Among 10 crystals of space group P6_3/mmc, I looked for one with a formation energy of -0.242 eV/atom, within 0.060 eV/atom. I calculated the formation energy with LDA in Quantum ESPRESSO, one candidate at a time.

From earlier calculations I already have the mean nearest-neighbour distance of every candidate. They are listed here:

| candidate | mean nearest-neighbour distance (Å) |
|---|---|
| ZrSe2 | 2.6744 |
| CsNa2 | 3.8730 |
| Li2CuP | 2.3847 |
| Li2CuSb | 2.5818 |
| Li2CuAs | 2.4518 |
| RbLiO | 2.2755 |
| YMg2 | 3.1873 |
| NbSe2 | 2.5701 |
| MoS2 | 2.3800 |
| ZrClF | 2.1988 |

Earlier results show that, among crystals of space group P6_3/mmc, a larger mean nearest-neighbour distance mostly goes with a higher formation energy. This guided which candidate I tried next.

First I calculated RbLiO and got -1.550 eV/atom. To bring the value up, I turned to a crystal with a larger mean nearest-neighbour distance. That was YMg2, at 3.1873 Å, which gave 0.030 eV/atom. That is too high, so I moved to a crystal with a smaller mean nearest-neighbour distance: ZrSe2, at 2.6744 Å. It gave -1.199 eV/atom. After three runs, I stopped the search without a match. Judging from the results so far and the rule that guided the search, the wanted crystal should have a mean nearest-neighbour distance between 2.6744 Å and 3.1873 Å, but none of the untried candidates lies in that range. The closest result was that of YMg2, at 0.030 eV/atom.